Share of Ag replaced by K as a means of setting the density of AgCl (rock salt)

Using Quantum ESPRESSO with PBEsol, we determine the share of Ag replaced by K at which the density of AgCl (rock salt) comes to 2.71 g/cm³, allowing a tolerance of 0.20 g/cm³. Runs are limited to 0, 25, 50, 75 and 100 %, and no intermediate settings are available.

The first run, at 100 %, gives 2.04 g/cm³. At the extreme setting used first, the value was too low. Settings on one side are therefore the only ones left, and 50 % was tried next. It gave 3.70 g/cm³. A straight line through the last two runs reaches the target at about 80 %. The nearest available setting is 75 %, which gives 2.80 g/cm³. The result is within the tolerance of the target value, so no further runs are needed.

The following table collects all of these runs in the sequence in which they were performed.

```
share replaced (%)  density (g/cm³)
100                            2.04
50                             3.70
75                             2.80
```